Which biaxial strain in the (111) plane gives NbC (rock salt) a volume per atom of 11.39 Å³, within 0.02 Å³, is determined here by calculations with PET-OMat-S in UPET. Runs could be performed at -0.8, 0, +0.8 and +1.6 % and at no other settings.

A first calculation at 0 % gives 11.43 Å³. Here the value was too high, and stretching a crystal usually gives it more volume. The next setting chosen on that basis was -0.8 %, giving 11.33 Å³. For the neighbouring settings -0.8 % and 0 %, the results fall on either side of 11.39 Å³ and both lie outside the tolerance. 0 % is the closer, with 11.43 Å³. A straight line between the two results meets the target at about -0.32 %.